## Exercise: screening crystals that contain carbon by minimum direct gap

Problem: among 13 crystals that contain carbon, find one with a minimum direct gap within 0.300 eV of 1.542 eV. Method: PBE0@PBE, in GPAW, calculating one candidate after another. The crystal structures used here had been relaxed beforehand with PBEsol. The mean atomic mass is already known for every candidate, as listed below.

```
candidate            mean atomic mass (u)
HfSi2C3 (Cmc2_1)                     45.1
Al2CO (P-6m2)                        20.5
Si2GeC3 (I-4m2)                      27.5
SiCO4 (C2)                           17.3
SiC (zinc blende)                    20.0
Si2PbC3 (I-4m2)                      49.9
Si3CO8 (C2)                          18.7
Sn5PbC6 (P3m1)                       72.7
MgCO3 (R-3c)                         16.9
Ge2CO6 (C222)                        28.1
GeC (P6_3mc)                         42.3
Be2C (antifluorite)                  10.0
SnC3O8 (C2)                          23.6
```

We can be guided by a trend seen before in crystals that contain carbon: those with a higher mean atomic mass mostly have a smaller minimum direct gap.

The first candidate is Ge2CO6, and its minimum direct gap comes out as 6.271 eV. Too high. We therefore choose Sn5PbC6, whose mean atomic mass is higher (72.7 u), and find 1.751 eV. We have found the crystal we were looking for, which ends the search.